The task here is to find the biaxial strain in the (001) plane at which FeF3 (ReO3 type) has a volume per atom of 13.606 Å³, allowing 0.030 Å³ either way. The calculations use LDA in CP2K. For this question, I am limited to -0.8, 0, +0.8 and +1.6 %.

The first run, at +1.6 %, gives 14.083 Å³. My result is too high at this point. Since stretching a crystal usually gives it more volume, the next setting should be +0.8 %. It gives 13.886 Å³. From the last two runs, a straight line suggests about -0.34 %. I take 0 %, the nearest available setting, which gives 13.607 Å³. With this I have reached 13.606 Å³ within the tolerance, after three runs in all.